# Finding the thickness of a film with (11-20) faces that gives MgCu3 (R-3m) a target surface energy

For MgCu3 (R-3m), we search for the thickness of a film with (11-20) faces that gives a surface energy of 1.166 J/m² within 0.005 J/m², using PET-OMAD-S in UPET 0.3.1. A run is possible at 4.1, 5.4, 6.8 and 8.1 Å, and at no setting in between or beyond.

The first run, at 4.1 Å, gives 1.289 J/m². A value that is too high at the outermost setting leaves only one direction open. The search therefore tries 5.4 Å next and obtains 1.169 J/m². That matches the target of 1.166 J/m² within the tolerance, and the search ends after two runs.